For TlCuSe2 (I-42d), the density depends on the biaxial strain in the (001) plane. Runs with PBEsol in Quantum ESPRESSO 7.5 are used to find where it equals 6.98 g/cm³, within 0.01 g/cm³. Calculations can be run only at the settings -0.75, 0, +0.75 and +1.5 %.

Starting at 0 %, we obtain 7.06 g/cm³.

At this stage the value is too high. Because stretching a crystal usually lowers its density, the search moves to +1.5 %. The result is 6.98 g/cm³.

The tolerance is satisfied. The search therefore ends.